# Screening crystals that contain iron for a chosen Debye temperature

Which of these 14 crystals that contain iron has a Debye temperature of 331 K? We accept anything within 10 K and check candidates one by one with MACE-MPA-0 calculations in MACE 0.3.16. Here is the volume per atom for each candidate, known from earlier calculations:

| candidate | structure | volume per atom (Å³) |
|---|---|---|
| Sr2FeBiO6 | Fm-3m | 13.862 |
| ZrFe6SiGe5 | P-6m2 | 13.579 |
| Fe3Co4Ni2Si3 | P-3m1 | 11.165 |
| Ta4Fe4Bi3Sb | P-43m | 17.674 |
| MnFeNi2 | I-4m2 | 11.640 |
| ScTaFe | Fmmm | 16.594 |
| FeW3 | Fm-3m | 15.015 |
| FeCoPd | P3m1 | 13.087 |
| Fe2CoNi9 | Cmmm | 11.101 |
| FeNi4Pt3 | I4/mmm | 13.087 |
| TiGaFeCo | F-43m | 12.306 |
| Mg2Fe3Co3C2 | P-4m2 | 11.047 |
| AlFeMo | I4mm | 13.200 |
| MnFeNi4Pt2 | C2/m | 12.746 |

To choose the next candidate, we lean on earlier results for crystals that contain iron, which show that those with a larger volume per atom mostly have a lower Debye temperature.

1. First up is ZrFe6SiGe5, with a Debye temperature of 471 K.
2. The result exceeds the target, so a larger volume per atom is needed. ScTaFe has 16.594 Å³ and gives 257 K.
3. A straight line through the two latest results crosses the target at a volume per atom of about 15.551 Å³. So we pick FeW3, with 15.015 Å³, and get 329 K.

That matches the target of 331 K, and we can stop after three runs.